We look for a crystal with a transverse speed of sound of 4.888 km/s, give or take 0.100 km/s, among 16 crystals of space group C2. Each candidate is calculated in turn with MACE-MPA-0 in MACE.

Earlier calculations provide the volume per atom of every candidate, as summarized in the following table.

| candidate | volume per atom (Å³) |
|---|---|
| TiGe2O6 | 16.334 |
| Mo3SiGe5 | 15.091 |
| Zn2GeO3 | 12.884 |
| SiGe7Sn2C10 | 12.852 |
| Ga5Sb2AsN2 | 20.048 |
| TaNb7C4N4 | 11.305 |
| AuPdSn6Bi2 | 26.599 |
| GaInTeSe | 31.201 |
| KInP2O7 | 16.823 |
| ZrHf2Si2GeN8 | 12.289 |
| Si2CO6 | 10.722 |
| SiGeS2O2 | 19.287 |
| Mg2Zn3CdO6 | 12.980 |
| Al2In6Sb5As3 | 31.938 |
| Cu2GePbSe2S2 | 22.750 |
| Tl3Cu5O4 | 18.965 |

In crystals of space group C2, as earlier results show, the transverse speed of sound mostly decreases as the volume per atom becomes larger. This served as our guide in the search.

The search begins with KInP2O7. Its transverse speed of sound is 2.104 km/s.

To bring the value up, we take Si2CO6, which has a smaller volume per atom (10.722 Å³). This gives 4.919 km/s.

That is within tolerance: Si2CO6 gives 4.919 km/s, against a target of 4.888 km/s.